Which share of In replaced by Ga gives BaNaIn3P4 (P-43m) a formation energy of -0.211 eV/atom, within 0.006 eV/atom? Runs with PBE in VASP 6.6.1 settle the question. Calculations are available only at the following settings: 0, 33.3, 66.7 and 100 %.

The search begins at 66.7 %, with a result of -0.175 eV/atom. This is too high, and one run does not show which way to go. A second run at 100 % gives -0.121 eV/atom. The last two runs, joined by a straight line, meet the target at about 44 %. The run at 33.3 %, the nearest available, gives -0.215 eV/atom. This is within the tolerance, which ends the search after three runs.

The following table gives every run in order of execution.

```
share replaced (%)  formation energy (eV/atom)
66.7                                    -0.175
100                                     -0.121
33.3                                    -0.215
```